Question for this entry: at which biaxial strain in the (100) plane does the maximum zone-centre phonon frequency without LO shift of SnTe (Pnma) come to 146.26 cm⁻¹ (within 0.50 cm⁻¹)? I answer it with r2SCAN+rVV10 runs in the unnamed code. I can only run the calculations at -3, -2, -1 and 0 %.

Run 1 at 0 %: 148.53 cm⁻¹. My starting point was already at the end of the range, and the result there was too high. That leaves only one direction to go, so the next run was -2 %, which gave 143.29 cm⁻¹.

The linear estimate from the last two runs is about -0.9 %. I used -1 %, the closest setting, and got 146.50 cm⁻¹. Close enough to 146.26 cm⁻¹. Search done.